Required biaxial strain in the (0001) plane for a target density in SiGe3Sn2 (P3m1)

This memo tracks a search on SiGe3Sn2 (P3m1). The biaxial strain in the (0001) plane is varied until the density is 4.934 g/cm³ within 0.010 g/cm³. All runs use PET-MAD-S 1.6 in UPET 0.3.1. Runs are possible at -1, 0, +1 and +2 % only.

Start at -1 %. Result: 5.156 g/cm³. The last result was too high. The next step follows because stretching a crystal usually lowers its density. It is +1 %, which gives 5.008 g/cm³. The last two points, joined by a straight line, hit the target near +2.0 %. Next run: +2 %. Result: 4.933 g/cm³. That meets the target of 4.934 g/cm³ within the tolerance. No further runs are needed.